We now use VASP and OFR2 to find out at what biaxial strain in the (001) plane the Fermi velocity of Ga2PN (P4/mmm) comes to 5.630 ×10⁵ m/s, allowing a tolerance of 0.030 ×10⁵ m/s. Runs are possible at -2.4, -1.2, 0, +1.2 and +2.4 %, and at no other settings in between or beyond these.

Our first calculation is at 0 %. The result is 5.365 ×10⁵ m/s.

The value is too low, but with only one run we do not yet know which direction to take. A second run at +1.2 % gives 5.155 ×10⁵ m/s.

A linear estimate from the last two runs points to about -1.5 %. The nearest setting we can use is -1.2 %, and it gives 5.484 ×10⁵ m/s.

Using a linear estimate based on the last two runs, the target should lie at about -2.3 %. We try -2.4 %, the nearest available setting, which gives 5.621 ×10⁵ m/s.

That is close enough to the target of 5.630 ×10⁵ m/s, and we can stop.